Picking one of the crystals of two elements by its density

We have 12 crystals of two elements. We want one with a density of 8.2 g/cm³, give or take 0.5 g/cm³. Each candidate is calculated separately with WC in Quantum ESPRESSO. Each candidate comes with a known mean atomic mass. The table shows these values.

| candidate | structure | mean atomic mass (u) |
|---|---|---|
| NbTe | NiAs type | 110.25 |
| SnP | I4mm | 74.84 |
| Pt3Ir | P4/mmm | 194.37 |
| YPb3 | Cu3Au type | 177.63 |
| PtTe2 | CdI2 type | 150.09 |
| Si3Sn | P3m1 | 50.74 |
| ZnS | zinc blende | 48.72 |
| SiGe | wurtzite | 50.36 |
| TaNb | Cmmm | 136.93 |
| RuSi | P2_13 | 64.58 |
| ScPt3 | Cu3Au type | 157.55 |
| HfO2 | P4_2/mnm | 70.16 |

Earlier results for crystals of two elements show a trend. Those with a higher mean atomic mass mostly have a higher density. We use this to guide the choice.

First up is ScPt3, which gives 16.9 g/cm³. Too high. We move to HfO2, whose mean atomic mass is lower at 70.16 u. That gives 9.3 g/cm³. Fit a line through the two latest results. It suggests a mean atomic mass of roughly 57.51 u. Among the rest, Si3Sn is closest with 50.74 u. That gives 3.6 g/cm³. Draw a straight line through the last two results. It puts the target at a mean atomic mass of about 66.41 u. Of the crystals left, RuSi comes nearest, at 64.58 u. It gives 8.3 g/cm³. That is close enough to the target. This crystal is the one, and it took four runs to find.